Searching crystals that contain selenium for a target density

The aim is to find, among 13 crystals that contain selenium, one with a density of 3.957 g/cm³, to within 0.200 g/cm³. Candidates are calculated one after another with MACE-MPA-0+D3(BJ), using MACE 0.3.16.

Below, the candidates are listed with their known mean atomic masses.

```
candidate	mean atomic mass (u)
Al4TeSe2S (P3m1)	53
Ga2Se3S2 (Cm)	63
Rb2Se2SN2O3 (Pm)	44
Hf3SnSe2S6 (C2/m)	84
Ga3InTe2SeS (Cm)	86
Zr3HfSe8 (C2/c)	90
Sc2TeSe2 (R3m)	75
W2Te3Se (P3m1)	138
SiSe2 (Ibam)	62
Zn3Cd2Se2S3 (R3m)	68
WTeSe (P6_3mc)	130
ZrHf2Se6 (P-31m)	102
Zr3HfSe8 (P-3m1)	90
```

For crystals that contain selenium, earlier results suggest that mean atomic mass and density rise together: a higher mean atomic mass usually means a higher density. This is how the candidates are chosen. We start with Zr3HfSe8 (P-3m1). Its density comes out as 6.147 g/cm³. That is above the target, so the next candidate has a lower mean atomic mass: SiSe2, at 62 u. It gives 3.607 g/cm³. A linear estimate through the last two points gives a mean atomic mass of about 66 u. The remaining crystal closest to that is Zn3Cd2Se2S3, at 68 u. It comes out at 4.880 g/cm³. From the last two results, a straight line meets the target at a mean atomic mass of roughly 64 u. Among those left, Ga2Se3S2 is nearest with 63 u, and its result is 4.441 g/cm³. No crystal was found. Over four runs, the results narrowed the expected mean atomic mass to the range from 62 u to 63 u, and the rule used for the search points to the same range. None of the remaining candidates has a mean atomic mass there. SiSe2 came closest, with 3.607 g/cm³.